**Share of Si replaced by Ge needed for a chosen mean nearest-neighbour distance in Si2As2O (Cmc2_1)**

For Si2As2O (Cmc2_1), I need the share of Si replaced by Ge that brings the mean nearest-neighbour distance to 1.96 Å, within 0.01 Å. The runs use PBE+D3 in SIESTA 5.4.2. I can only run the calculation at 0, 25, 50, 75 and 100 %.

I begin with 100 % and get 2.12 Å. I started at one end of the available settings and the value was too high. Every remaining setting lies on one side. With 75 % the value is 2.06 Å. The last two points, joined by a straight line, put the target near 33 %. Closest available: 25 %. It gives 1.99 Å. A linear estimate gives about 4 %. I take 0 %, the nearest setting, and get 1.97 Å. That meets the target of 1.96 Å, and I end the search.